**Searching crystals that contain cadmium for a target effective electron mass**

The question is which of 9 crystals that contain cadmium reaches an effective electron mass of 0.112 mₑ, with a tolerance of 0.010 mₑ. mBJ calculations in VASP test one candidate at a time. The calculations start from structures already relaxed with PBE.

The following values of band gap for the candidates come from earlier calculations.

| candidate | band gap (eV) |
|---|---|
| ZnCd3Se4 (P-43m) | 2.0 |
| Cd5SeS4 (R3m) | 2.1 |
| RbCd2AsSe (I-4m2) | 0.5 |
| MgZn2CdO4 (Pm) | 2.4 |
| Mg2ZnCdS4 (I-42m) | 3.7 |
| Mg2ZnCdO4 (P4/mmm) | 2.2 |
| Zn2Cd2GeSnO8 (Pmm2) | 2.2 |
| Mg5Cd3Se3S5 (Cm) | 3.1 |
| Cd2B2O5 (P-1) | 4.7 |

The choice rests on earlier results for crystals that contain cadmium, in which a larger band gap mostly comes with a larger effective electron mass.

The first calculation, for MgZn2CdO4, gives 0.449 mₑ. Too high, so the search moves to a smaller band gap. RbCd2AsSe, at 0.5 eV, gives 0.107 mₑ. This crystal meets the target within the tolerance, which ends the search.